I search for the biaxial strain in the (0001) plane at which the density of Pd6SiGe2 (P-6) comes to 10.158 g/cm³, accepting a deviation of 0.007 g/cm³. Each run is a PET-MAD-S 1.6 calculation in UPET. Only the following settings can be computed: -3.6, -2.4, -1.2 and 0 %.

The first run, at 0 %, gives 10.119 g/cm³. So far the value is too low. From physics, stretching a crystal usually lowers its density. I therefore continue with -2.4 %, and the result is 10.179 g/cm³. From the last two points, a straight line gives roughly -1.6 %. The closest setting I can use is -1.2 %, and it gives 10.144 g/cm³. No setting meets the tolerance. -2.4 % and -1.2 % are neighbours and bracket the target of 10.158 g/cm³, yet both miss it. I take -1.2 % as the closest, with 10.144 g/cm³, and note that linear interpolation puts the target at about -1.7 %.